Finding the pressure at which SrSe (rock salt) reaches a target mean nearest-neighbour distance

This search varies the pressure for SrSe (rock salt) until its mean nearest-neighbour distance comes within 0.0070 Å of 3.1042 Å. Each run uses PBEsol in VASP 6.6.1. Runs are possible only at 0, 2, 4 and 8 GPa.

At 2 GPa, the first result is 3.0606 Å.

The value so far is too low. Since pressure usually brings the atoms closer together, the next run uses 0 GPa. It gives 3.1021 Å. The value falls within the tolerance. No further run is needed.